In this part I wanted to find out which of 12 crystals that contain antimony has a mean nearest-neighbour distance of 2.5073 Å, within 0.0200 Å. I calculated the mean nearest-neighbour distance for one candidate at a time with PBEsol in the unnamed code. For every candidate the mean atomic mass was known beforehand, as shown in the table.

| candidate | structure | mean atomic mass (u) |
|---|---|---|
| Ga6SbAsP4 | Cm | 62 |
| Sm2AgAuSb4 | P-4m2 | 137 |
| Ba2YSbO6 | Fm-3m | 58 |
| Ga3SbAsP | Cm | 73 |
| LaSbO4 | Pbcn | 54 |
| Al6Sb3As2P | Pm | 59 |
| Al2GaInSb4 | P3m1 | 91 |
| In3SbAs2 | Cmc2_1 | 103 |
| Ga4In4BiSb3As4 | R3m | 101 |
| SmCoSbF | P4/nmm | 88 |
| PtSb2 | Pa-3 | 146 |
| AlGaInSb3 | Imm2 | 96 |

Earlier results for crystals that contain antimony show that those with a higher mean atomic mass mostly have a larger mean nearest-neighbour distance. I used this to guide my choice.

1. For AlGaInSb3, the first candidate, I got a mean nearest-neighbour distance of 2.6895 Å.
2. This was too high, so I chose a crystal with a lower mean atomic mass next: Ga3SbAsP, whose mean atomic mass is 73 u. It gave 2.4209 Å.
3. Using the last two results for a linear estimate, I expected the target at a mean atomic mass of about 80 u. Among the remaining crystals, SmCoSbF with 88 u was the nearest, and its result was 2.4773 Å.
4. The value was too low. I therefore picked Al2GaInSb4, with a higher mean atomic mass of 91 u, and got 2.6811 Å.

In the end, the search gave no crystal in the range I needed. My results and the search rule placed the wanted mean atomic mass between 88 u and 91 u, and none of the candidates still open to me has a value there. The nearest result I obtained belongs to SmCoSbF, with 2.4773 Å.